## Finding a crystal with a given minimum direct gap among crystals that contain chlorine

Below, 12 crystals that contain chlorine are examined one at a time until one has a minimum direct gap within 0.100 eV of 3.627 eV. Each minimum direct gap is calculated with LDA in VASP. The structures used here are not relaxed with the same method. They were relaxed earlier with r2SCAN.

The table below gives the mean atomic mass of every candidate, which is known beforehand.

| candidate | mean atomic mass (u) |
|---|---|
| YClO (P4/nmm) | 47 |
| CsAgCl2 (Cmcm) | 78 |
| Cs2NaLaCl6 (P4/mmm) | 64 |
| PbCl2 (Pnma) | 93 |
| RbK2Cl3 (Immm) | 45 |
| RbCl (rock salt) | 60 |
| LiAgCl2 (R-3m) | 46 |
| CsRbPdBr5Cl (Imm2) | 84 |
| Rb2PdCl6 (Fm-3m) | 54 |
| Rb2TeCl6 (Fm-3m) | 57 |
| CsTlCl3 (Fm-3m) | 89 |
| KCl (CsCl type) | 37 |

Earlier results for crystals that contain chlorine show that those with a higher mean atomic mass mostly have a smaller minimum direct gap. This guides the choice of the next candidate. We start with CsAgCl2. Its minimum direct gap is 2.425 eV. Too low. Moving to a lower mean atomic mass, the search takes Cs2NaLaCl6, at 64 u, which returns 3.650 eV. Cs2NaLaCl6 meets the target with 3.650 eV. The search took two runs.